The aim is to find which of 8 crystals of space group P4mm that contain oxygen has a shear modulus of 23 GPa, to within 2 GPa. The shear modulus is calculated with r2SCAN in the unnamed code, one candidate at a time.

Previous calculations give the mean nearest-neighbour distance for each of the candidates. These values are set out in the table that follows.

| candidate | mean nearest-neighbour distance (Å) |
|---|---|
| BaSnO2 | 2.312 |
| NaTi2BiO6 | 1.945 |
| Ba2TiPbO6 | 2.145 |
| TaNbP2O10 | 1.601 |
| CaSnO2 | 2.188 |
| GeSnO2 | 2.115 |
| ZrTiPb2O6 | 2.062 |
| HfTiPb2O6 | 2.041 |

For crystals of space group P4mm that contain oxygen, previous results indicate that the mean nearest-neighbour distance and the shear modulus tend to move in opposite directions, a larger mean nearest-neighbour distance mostly accompanying a lower shear modulus. The next candidate is chosen with this in mind.

For NaTi2BiO6, the first candidate, the shear modulus comes out at 34 GPa.

This is too high, so the next candidate has a larger mean nearest-neighbour distance: ZrTiPb2O6, with 2.062 Å. It gives 46 GPa.

With ZrTiPb2O6 the result moves the wrong way, so the mean nearest-neighbour distance is only a rough guide. The search continues from here. Since the result exceeds the target, BaSnO2 is chosen next for its larger mean nearest-neighbour distance of 2.312 Å. Its value is 23 GPa.

The search therefore ends here, after three runs, with this crystal as the answer.